I sought the biaxial strain in the (010) plane at which the in-plane stress of Si2GeO6 (C222) comes to −2.74 GPa with a tolerance of 0.30 GPa, running PBEsol calculations in VASP 6.6.1 at several settings. Calculations are available only at the following settings: -1.6, -0.8, +0.8 and +1.6 %.

The first run, at +1.6 %, gives 2.81 GPa. It is known that more stretching needs more tensile stress. With the current value too high, this points me towards +0.8 %, where the result is 1.40 GPa.

The straight line through the previous two results meets the target near −1.55 %. I chose −1.6 % as the closest setting and obtained −2.80 GPa. The result falls within the tolerance, and three runs were enough to reach it.

For reference, I collect every run from this section in the following table, in the order in which they were carried out.

```
strain (%)  in-plane stress (GPa)
1.6                          2.81
0.8                          1.40
−1.6                        −2.80
```